The task was to find the strain along [001] under uniaxial stress at which the mean nearest-neighbour distance of AlInSbAs (Pmm2) reached 2.5802 Å, within 0.0005 Å. This was determined with PBEsol calculations in GPAW 26.7.0. The available runs covered 0, +1.2, +2.4 and +3.6 %, and nothing in between or beyond.

At +1.2 %, the initial run yielded 2.5829 Å.

Because stretching a crystal usually moves its atoms apart, and because the value so far was too high, the search continued with 0 %. This run gave 2.5799 Å.

This satisfied the target value, 2.5802 Å, within the tolerance. The search was stopped after two runs.